This section describes a search among 11 crystals with the cubic perovskite structure that contain oxygen for a Debye temperature of 382.09 K (tolerance 7.00 K). Candidates were calculated sequentially with SevenNet-0 in SevenNet 0.13.0. The following table gives the known mean atomic mass for every candidate.

```
candidate  mean atomic mass (u)
SrSnO3                       51
TaZnO3                       59
TiGeO3                       34
LaCuO3                       50
CaNbO3                       36
TaCdO3                       68
TaHgO3                       86
BaRuO3                       57
AlInO3                       38
CaRuO3                       38
InFeO3                       44
```

Among crystals with the cubic perovskite structure that contain oxygen, a higher mean atomic mass has in earlier results mostly gone with a lower Debye temperature. The selection of candidates was guided accordingly.

The first calculation, for TaCdO3, yields a Debye temperature of 330.67 K. As the result falls short of the target, we turned to BaRuO3, whose mean atomic mass is lower (57 u). The calculated value is 385.07 K. This crystal meets the requirement, and no further candidates were examined.